We are given 13 crystals that contain nitrogen and wish to find one whose transverse speed of sound lies within 0.20 km/s of 3.64 km/s. The transverse speed of sound is computed for a single candidate at a time, with PET-OMAD-S+D3(BJ) in UPET. The mean atomic mass of each candidate is already known and is given in the table below.

| candidate | structure | mean atomic mass (u) |
|---|---|---|
| Mg4Si3SnN8 | P3m1 | 25.77 |
| ScAlN2 | P4/mmm | 24.99 |
| YSc2InN4 | C2/m | 43.71 |
| YInN2 | I4_1/amd | 57.94 |
| Sc2Al3GaN6 | Cm | 27.05 |
| Si5PbN8 | Pm | 32.83 |
| ScAl3B4N8 | Pm | 17.57 |
| Al2In5As6N | Imm2 | 77.97 |
| Si2Ge3SnN8 | Pm | 36.06 |
| Hf5GeN8 | Pm | 76.94 |
| Zr2SiN4 | I-42d | 38.08 |
| ScN | rock salt | 29.48 |
| Mg4SiSn3N8 | P3m1 | 37.09 |

In earlier results for crystals that contain nitrogen, those with a higher mean atomic mass have mostly had a lower transverse speed of sound, so we choose candidates with this in mind.

Take ScAl3B4N8 first. Its calculated transverse speed of sound is 5.55 km/s. Too high, so a higher mean atomic mass is wanted. We take YSc2InN4 (43.71 u), which yields 4.46 km/s. A linear estimate from the last two results points to a mean atomic mass of roughly 63.37 u. Among those not yet tried, YInN2 lies nearest with 57.94 u, and we obtain 3.70 km/s. That matches the target of 3.64 km/s, so this crystal is the one sought.